Calculations with PBEsol in GPAW 26.7.0 are carried out at several values of the biaxial strain in the (100) plane until the density of Ti2NbAl12Mo (Pmmm) lies within 0.01 g/cm³ of 4.13 g/cm³. Runs can be performed only at -1.5, -1, -0.5 and 0 %.

The first calculation, at 0 %, yields 4.10 g/cm³.

Given that stretching a crystal usually lowers its density, a value that is too low points towards −1 %. The run at that setting gives 4.16 g/cm³.

Drawing a straight line through the two latest results gives roughly −0.50 %. The run is made at −0.5 %, the nearest available, and returns 4.13 g/cm³.

The result meets the target within the tolerance, and the search stops here, after three runs.